The question was at which biaxial strain in the (10-10) plane the volume per atom of ZnHgTeSe (R3m) reached 27.66 Å³, within 0.05 Å³. I answered it with calculations using PBEsol in VASP 6.6.1. The set of settings open to calculation was -3, -2, -1 and 0 %, and nothing else.

At -2 %, the first result was 27.83 Å³.

With the result too high, I used the fact that stretching a crystal usually gives it more volume to pick the side of the next step. -3 % gave 27.56 Å³.

The search ended without a match. 27.66 Å³ lay between the results for the neighbouring settings -3 % and -2 %, yet both missed it by more than the tolerance. I reported -3 %, which gave 27.56 Å³, as the closest. Linear interpolation between the two put the target at roughly -2.6 %.